## Search for a target effective electron mass among crystals that contain aluminium

This record addresses the following question: which of 12 crystals that contain aluminium has an effective electron mass of 0.21 mₑ, within 0.03 mₑ? The effective electron mass is calculated for one candidate at a time with WC in SIESTA. Earlier calculations give the following values of band gap for the candidates.

```
candidate     structure  band gap (eV)
AlCdS2Cl           P2/m            1.2
Li3AlGa2S3O3         P1            2.3
Al3Ga3As4P2          Cm            1.3
Y2ScAlO6           C2/m            4.2
NbAlO4             P2/c            3.1
AlGaIn2O6            R3            1.9
Al6AsP5            C222            1.3
Al2SbAs             R3m            0.5
ScZnAlO4            R3m            3.3
LiAlGeO4            I-4            3.8
YAl3N4            Pm-3m            1.4
AlF3          ReO3 type            7.4
```

The search draws on a tendency seen in earlier results for crystals that contain aluminium, where those with a larger band gap mostly also have a larger effective electron mass.

1. The search starts with LiAlGeO4, which gives 0.46 mₑ.
2. As the result exceeds the target, the next candidate should have a smaller band gap. Li3AlGa2S3O3, with 2.3 eV, yields 0.80 mₑ.
3. Against the guiding tendency, the value for Li3AlGa2S3O3 is further from the target. The search continues, taking this into account, since the band gap is not decisive on its own. As the result exceeds the target, the next candidate should have a smaller band gap. Al2SbAs, with 0.5 eV, yields 0.10 mₑ.
4. On a straight line through the last two points, the target corresponds to a band gap of approximately 0.8 eV. The nearest remaining crystal, AlCdS2Cl (1.2 eV), gives 0.24 mₑ.

This value lies within the tolerance, which identifies the crystal sought. The search stops after four runs.